We look for the share of Zr replaced by Hf that brings the maximum zone-centre vibration frequency of Zr3TiO8 (P-43m) to 715.92 cm⁻¹ (tolerance 0.50 cm⁻¹), calculating with PBE in VASP. Calculations can be done at 0, 33.3, 66.7 and 100 % and at no other setting.

Run one is at 66.7 % and yields 716.88 cm⁻¹. That is too high. One run alone does not tell which way to go, so the next is at 100 %. It gives 719.75 cm⁻¹. Since the last step led away from the target, the next run is at 0 %, on the opposite side. It gives 711.69 cm⁻¹. Since the target falls between 0 % and 66.7 %, we try 33.3 %, in between, and get 714.53 cm⁻¹. No available setting hits 715.92 cm⁻¹. It lies between the results of the neighbouring settings 33.3 % and 66.7 %, and both miss the tolerance. Closest is 66.7 % at 716.88 cm⁻¹. By linear interpolation, the target would be reached at about 53 %.